**Finding the biaxial strain in the (001) plane that gives AlB2PN2 (I-4m2) a chosen density**

For AlB2PN2 (I-4m2), the task is to find the biaxial strain in the (001) plane at which the density equals 3.097 g/cm³ to within 0.010 g/cm³. The runs below are PBEsol calculations done in Quantum ESPRESSO 7.5. The set of allowed settings is limited to -2.4, -1.2, 0, +1.2 and +2.4 %.

We start at 0 %. This gives 3.200 g/cm³. At this point the value is too high. It is known that stretching a crystal usually lowers its density, so the search moves to +1.2 %. The result there is 3.151 g/cm³. A linear estimate from the last two runs puts the target near +2.5 %. The nearest setting we can use is +2.4 %. It gives 3.103 g/cm³. With this result close enough to 3.097 g/cm³, the search ends after three runs.